**Density of states near the Fermi level as the selection criterion among films that contain nickel**

Which of 13 films that contain nickel has a density of states near the Fermi level of 1.77 states/eV per atom, within 0.05 states/eV per atom? To answer this, PBE calculations in VASP 6.6.1 were run for one candidate at a time.

The table below records the mean nearest-neighbour distance of each candidate, taken from earlier calculations.

| candidate | crystal structure | film | mean nearest-neighbour distance (Å) |
|---|---|---|---|
| NiS2(001) | Pnma | 11.1 Å | 2.17 |
| Ni3Sb(100) | Pmmn | 8.6 Å | 2.57 |
| Ni2SiGe(010) | P2_1/m | 6.8 Å | 2.28 |
| CoNiB2(010) | Amm2 | 8.8 Å | 1.92 |
| MnNi(110) | P4/mmm | 12.3 Å | 2.49 |
| NiPdPt2(110) | Pmmm | 6.7 Å | 2.66 |
| CoNiPt2Si2(11-20) | R3m | 5.8 Å | 2.30 |
| Ni3Pd(111) | – | 8 Å, Ni at the surface | 2.52 |
| InNiCu(11-20) | P3m1 | 8.7 Å | 2.56 |
| Ti2Ni2SiGe(100) | Pmn2_1 | 3.7 Å | 2.38 |
| CoNi2Si6(100) | I4/mmm | 7.6 Å | 2.32 |
| BaNi2P2(100) | I4/mmm | 4.0 Å | 2.35 |
| FeNi6(100) | C2/m | 12.4 Å | 2.45 |

The choice of candidates followed a trend seen in earlier results for films that contain nickel: where the mean nearest-neighbour distance was larger, the density of states near the Fermi level was mostly higher as well.

Candidate 1, BaNi2P2(100), gave a density of states near the Fermi level of 0.46 states/eV per atom.

Below target, so the search moved to a larger mean nearest-neighbour distance: Ni3Sb(100) (2.57 Å) gave 0.99 states/eV per atom.

Too low. A larger mean nearest-neighbour distance was sought, and NiPdPt2(110), at 2.66 Å, gave 1.77 states/eV per atom.

With this result inside the tolerance, the crystal was identified and no further candidates were examined. The search used three runs.